The target is a formation energy of -2.129 eV/atom for Ga2PbO4 (Ama2), within 0.040 eV/atom. We calculate with LDA in SIESTA to locate the share of Ga replaced by Al that gives it. Runs are available at 0, 25, 50, 75 and 100 % and at no other setting.

A first calculation at 100 % gives -2.759 eV/atom. Because the first run sits at an extreme setting and falls short of the target, every remaining candidate lies on one side of it. The next run uses 50 % and yields -2.324 eV/atom. The linear estimate from the last two runs points to about 28 %, so we run at 25 %, the closest available setting. It yields -2.111 eV/atom. With this the search reaches -2.129 eV/atom within the tolerance and stops.